We look for the biaxial strain in its plane that gives ZrHfS4 (single layer) a minimum direct gap of 1.232 eV, within 0.020 eV. Each run is a PBEsol calculation in FLEUR. Runs were possible at a fixed set of settings only. These were 0, +0.75, +1.5 and +3 %.

The search begins at 0 %, with a result of 1.056 eV.

The search began at an extreme setting. The result came out too low. Only settings on one side can raise it, so +0.75 % is next. The new value is 1.146 eV.

A linear estimate puts the target at roughly +1.47 %. We try +1.5 %, the nearest setting, and get 1.230 eV.

That meets the target of 1.232 eV, so the search is over.